Tuning the phonon-limited hole mobility at 300 K normal to the strained plane of GaAs (zinc blende) by biaxial strain in the (001) plane

This section asks which biaxial strain in the (001) plane gives GaAs (zinc blende) a phonon-limited hole mobility at 300 K normal to the strained plane of 3225.2 cm²/(V s), within 100.0 cm²/(V s), and answers it with PBEsol calculations in Quantum ESPRESSO 7.5. For the mobility, the bands were fitted to HSE06 in VASP, and the electron–phonon couplings come from a GGA in Quantum ESPRESSO. Calculations can be done at 0, +1.5, +3 and +4.5 % and at no other setting.

The first value, obtained at 0 %, is 404.6 cm²/(V s). A value that is too low at the outermost setting leaves a single direction open. The search therefore continues with +3 % and obtains 2256.0 cm²/(V s).

By a linear estimate from the last two runs, the target lies at about +4.6 %. The next run is at +4.5 %, the nearest available setting, and gives 3247.6 cm²/(V s). This is within the tolerance, and the search ends.